Finding the biaxial strain in the (110) plane at which HfWO4 (P4/mmm) reaches a target volume per atom

The aim of this numerical experiment is to find the biaxial strain in the (110) plane at which the volume per atom of HfWO4 (P4/mmm) reaches 10.41 Å³, within 0.02 Å³, using PBEsol calculations in VASP 6.6.1. The setup permits computations at 0, +1, +2 and +3 %, and no further settings are included in the series.

Starting at 0 %, we obtain 10.15 Å³. As the current result is too low and stretching a crystal usually gives it more volume, the search continues on the side this indicates, with +2 %. That run gives 10.42 Å³. This lies within the tolerance around the target of 10.41 Å³, so the search ends here after two runs. Interpolation between the results places the exact value of 10.41 Å³ at about +1.93 %.